# Setting the electron affinity of BN (zinc blende) by thickness of a film with (110) faces

Objective: find the thickness of a film with (110) faces at which the electron affinity of BN (zinc blende) reaches 4.46 eV, within 0.07 eV. Method: PBEsol calculations in VASP. Calculations can be carried out for 3.8, 8.9, 14 and 19.1 Å only, and at no other setting.

Starting at 14 Å, the calculation gives 4.31 eV.

Too low. To establish the direction, the next run is at 3.8 Å, which gives 5.87 eV.

Since the target falls between the values at 3.8 Å and 14 Å, 8.9 Å is chosen next. Result: 4.48 eV.

The result meets the target of 4.46 eV within tolerance. The search ends after three runs.